A search over crystals of space group Pm-3 for a given formation energy

Among 14 crystals of space group Pm-3, I looked for one with a formation energy of 0.136 eV/atom to within 0.020 eV/atom. The calculations were done with PBE in VASP, one candidate at a time. From earlier calculations, the volume per atom of each candidate is already known. Here they are:

| candidate | volume per atom (Å³) |
|---|---|
| Ta6GaPb | 18.5 |
| V6FeNi | 12.6 |
| V6CoNi | 12.6 |
| Ta6AuSb | 18.3 |
| Ti6GaPb | 17.5 |
| Nb6AuIr | 17.5 |
| Mn6AlSi | 11.2 |
| AlPtW6 | 15.8 |
| Ta6HgSn | 18.8 |
| Lu6CdAu | 25.9 |
| GaMo6As | 15.3 |
| V6OsGe | 13.6 |
| V6FePd | 13.2 |
| Nb6AlIn | 18.2 |

What helps here is that, for crystals of space group Pm-3, earlier results show a larger volume per atom mostly going with a higher formation energy. I picked candidates on that basis.

First came V6CoNi. Its formation energy came out at -0.179 eV/atom. That is too low, so the next candidate has a larger volume per atom: Ta6HgSn, with 18.8 Å³. It gave 0.134 eV/atom. That matches the target of 0.136 eV/atom within the tolerance, so this is the crystal I was looking for. It took two runs to find it.